### Selecting one of the films with (10-11) faces that contain nickel by work function

Among 8 films with (10-11) faces that contain nickel, one is sought whose work function equals 5.12 eV to within 0.02 eV. Calculations with PBEsol in the unnamed code are made for a single candidate at a time.

Earlier calculations give the following values of mean nearest-neighbour distance for the candidates.

```
candidate        crystal structure    film  mean nearest-neighbour distance (Å)
AlGa8Ni6(10-11)                R-3  11.1 Å                                 2.37
Ni(10-11)                     R-3m  10.5 Å                                 2.41
Ni3Au2(10-11)                 R-3m   9.4 Å                                 2.47
FeNi2Pt2(10-11)               R-3m   6.9 Å                                 2.45
Ni2Cu3(10-11)                 R-3m   6.4 Å                                 2.41
Co2Ni2Cu(10-11)               R-3m   4.2 Å                                 2.33
Ni4Pd(10-11)                  R-3m   4.4 Å                                 2.36
Fe2Ni3(10-11)                 R-3m   4.3 Å                                 2.32
```

Earlier results for films with (10-11) faces that contain nickel show that those with a larger mean nearest-neighbour distance mostly have a larger work function, and this guides the choice of candidates. Fe2Ni3(10-11) is taken first, and its work function is 4.74 eV. The result lies below the target. The next choice, Ni(10-11), has a larger mean nearest-neighbour distance of 2.41 Å and gives 5.11 eV. The result is within tolerance of the target, which identifies this as the crystal sought.